## The maximum zone-centre phonon frequency without LO shift of crystals of space group Pnma and the selection of a candidate

Calculations with MACE-MPA-0 in MACE 0.3.16 are used, one candidate at a time, to find which of 12 crystals of space group Pnma has a maximum zone-centre phonon frequency without LO shift of 803.0 cm⁻¹ to within 30.0 cm⁻¹. The following table gives the known mean atomic mass of every candidate.

| candidate | mean atomic mass (u) |
|---|---|
| YGaO3 | 41.33 |
| Fe3C2 | 38.31 |
| ZnTeO4 | 42.83 |
| NaCdSb | 85.72 |
| CuPSe | 57.83 |
| LaLuO3 | 72.38 |
| ZnSiO3 | 28.29 |
| LaLuS3 | 82.01 |
| BaGaBO4 | 40.27 |
| SrInGe | 91.69 |
| SnS | 75.38 |
| LaLuSe3 | 110.16 |

The choice of the next candidate draws on earlier results for crystals of space group Pnma: there, a higher mean atomic mass mostly accompanies a lower maximum zone-centre phonon frequency without LO shift. First, Fe3C2 is calculated, giving a maximum zone-centre phonon frequency without LO shift of 489.9 cm⁻¹. Too low a result points to a lower mean atomic mass, and ZnSiO3, at 28.29 u, is calculated next, yielding 802.7 cm⁻¹. Here the tolerance is met, and this crystal is the one that was looked for.